# Matching a set surface energy within a group of films that contain molybdenum

Search over 12 films that contain molybdenum for a surface energy of 2.28 J/m² within 0.04 J/m². Method: PET-OMat-S in UPET, one candidate per run. From earlier calculations, the candidates have the following mean nearest-neighbour distances.

\begin{tabular}{lrrr}
\hline
candidate & crystal structure & film & mean nearest-neighbour distance (Å) \\
\hline
TaMoCN(11-20) & P3m1 & 4.4 Å & 2.113 \\
TiMo5(100) & P2/m & 8.2 Å & 2.587 \\
Mo2C(010) & Pbcn & 12.1 Å & 2.076 \\
WMo2(001) & Fmmm & 6.7 Å & 2.679 \\
ZrMoCN(11-20) & P3m1 & 4.5 Å & 2.011 \\
TaWMo(100) & Fmm2 & 6.4 Å & 2.598 \\
CrMoCN(11-20) & P3m1 & 4.2 Å & 1.978 \\
Ti3Co2Mo(110) & Fmm2 & 4.3 Å & 2.343 \\
TiMoSi4(110) & F222 & 6.1 Å & 2.445 \\
TaWMo2(110) & Heusler & 9.0 Å & 2.681 \\
CoMo2S4(100) & C2/m & 11.3 Å & 2.269 \\
CdMoSnO6(11-20) & P312 & 5.3 Å & 1.894 \\
\hline
\end{tabular}

The choice is guided by earlier results for films that contain molybdenum: a larger mean nearest-neighbour distance mostly means a higher surface energy.

For Mo2C(010), tried first, the surface energy comes out at 2.92 J/m². To come down, the search turns to a smaller mean nearest-neighbour distance: CdMoSnO6(11-20) (mean nearest-neighbour distance 1.894 Å) yields 0.75 J/m². A straight line through the last two results puts the target at a mean nearest-neighbour distance of about 2.022 Å. Nearest among those left is ZrMoCN(11-20) (2.011 Å), which gives 2.25 J/m². This crystal is therefore the answer, found after three runs.